### Identifying a crystal with a prescribed minimum direct gap among crystals that contain germanium

The goal was to identify which of 11 crystals that contain germanium has a minimum direct gap of 3.173 eV to within 0.100 eV. For this purpose, the minimum direct gap was calculated with r2SCAN in the unnamed plane-wave code, one candidate after another. The candidates and their volume per atom, taken from earlier calculations, are summarised in the following table.

| candidate | volume per atom (Å³) |
|---|---|
| Si7GeC8 (R3m) | 10.526 |
| Si3GeSn2N8 (Pm) | 12.594 |
| Si4GeC (P-1) | 16.788 |
| MgGeN2 (P3m1) | 11.925 |
| TiGeO4 (I-4m2) | 10.975 |
| Mg4SiGeO8 (F-43m) | 9.694 |
| GeBi2Te3Se (Imm2) | 33.500 |
| ZnGePbSe4 (I-4) | 29.792 |
| Cs2GePbCl6 (Fm-3m) | 32.737 |
| Si3Ge11 (Cm) | 22.159 |
| BaSrGe2O6 (P4/mmm) | 11.504 |

The choice of candidates was guided by earlier results for crystals that contain germanium, in which a larger volume per atom mostly goes together with a smaller minimum direct gap.

The initial calculation, for GeBi2Te3Se, gives 0.199 eV.

As the value lies below the target, the search continued with Si3GeSn2N8, which has a smaller volume per atom of 12.594 Å³ and gives 2.477 eV.

This is below the target, so we turned to a crystal with a smaller volume per atom, namely Si7GeC8 (10.526 Å³), which gives 3.192 eV.

With agreement within the tolerance, this crystal is the one sought, found after three runs.